### Selecting one of the crystals that contain lead by its longitudinal speed of sound

Which of 12 crystals that contain lead has a longitudinal speed of sound of 2.693 km/s, within 0.100 km/s? We calculate the longitudinal speed of sound with MACE-MPA-0 in MACE 0.3.16, one candidate at a time.

For every candidate, we already know the mean atomic mass:

\begin{tabular}{lr}
\hline
candidate & mean atomic mass (u) \\
\hline
CaNb2PbO6 (P4/mmm) & 53 \\
Zn3PbTe4 (Pm-3m) & 114 \\
MgPbS2 (R-3m) & 74 \\
Mg4PbBi2P2 (P4/mmm) & 87 \\
TiSiPb2O6 (Fm-3m) & 59 \\
Ge3Sn5Pb4 (P3m1) & 137 \\
SnPbBi2O6 (R-3) & 84 \\
SrHf2PbS6 (Amm2) & 84 \\
Ba3PbO (Pm-3m) & 127 \\
Zn2PbS3 (P-3m1) & 72 \\
PbTiO3 (P4mm) & 61 \\
SnPb5Se2S4 (Cmmm) & 120 \\
\hline
\end{tabular}

In crystals that contain lead, mean atomic mass and longitudinal speed of sound mostly move in opposite directions: a higher mean atomic mass goes with a lower longitudinal speed of sound. Earlier results show this, and we use it here.

First candidate: PbTiO3. Result: 4.302 km/s. Too high. We move to a higher mean atomic mass and pick Zn3PbTe4, whose mean atomic mass is 114 u. This gives 3.181 km/s. A straight line through the last two results reaches the target at a mean atomic mass near 137 u. The closest candidate still left is Ge3Sn5Pb4 (137 u), which gives 2.627 km/s. That matches the target. The search stops here.